This search goes through 9 crystals that contain nitrogen, calculating one band gap at a time with optB88-vdW in CP2K 2026.2, until one comes within 0.10 eV of 1.95 eV. For the structure relaxation, PBEsol was used, which is not the method behind the values shown here. For every candidate, the mean atomic mass is already known. It is given in the following table.

\begin{tabular}{lrr}
\hline
candidate & structure & mean atomic mass (u) \\
\hline
YScInN3 & I4mm & 48.5 \\
HfMoSiN & R3m & 79.1 \\
Al2GaBN4 & P3m1 & 23.8 \\
HfSi2N4 & Cc & 41.5 \\
Ge3N4 & P31c & 39.1 \\
Al5InN6 & P31m & 27.8 \\
AlN & wurtzite & 20.5 \\
CrMo3N4 & P-6m2 & 49.5 \\
Mg2GeSnN4 & Pc & 37.0 \\
\hline
\end{tabular}

Earlier results for crystals that contain nitrogen show that those with a higher mean atomic mass mostly have a smaller band gap. We use this to guide the choice of the next candidate.

We begin with Ge3N4. Its band gap comes out as 2.35 eV. Since the result is above the target, we look for a higher mean atomic mass. HfSi2N4, at 41.5 u, gives 1.97 eV. This crystal is the one we were looking for, so the search ends after two runs.